The aim is to find the share of Pb replaced by Cd at which PbS (rock salt) has a lattice parameter a of 5.4942 Å, to within 0.0300 Å. Runs are made with PBEsol in the unnamed code. The calculations are limited to 0, 16.7, 50, 83.3 and 100 %, and no other settings are possible.

Run 1 is at 16.7 %. It gives 5.8248 Å.
The value is above the target. With a single point the direction is not yet known, so we try 83.3 % next and get 5.4803 Å.
Since this lies within the tolerance, the setting is accepted and the search ends.